The task is to find a biaxial strain in the (100) plane for Ta3NbO10 (Pm). At that biaxial strain in the (100) plane, the density should be 6.763 g/cm³, within 0.030 g/cm³. Calculations with PBEsol in VASP answer this. The settings at which a calculation may be performed are restricted to 0, +1.5, +3 and +4.5 %.

The search begins at 0 %. There the value is 6.841 g/cm³. So far the result was too high. It is known that stretching a crystal usually lowers its density. That pointed to +1.5 % as the next setting. The run gave 6.712 g/cm³. The available settings cannot reach 6.763 g/cm³. The target lies between the results of the neighbours 0 % and +1.5 %. Each result is outside the tolerance. The nearer one belongs to +1.5 %: 6.712 g/cm³. On a straight line, the target would be reached at about +0.9 %.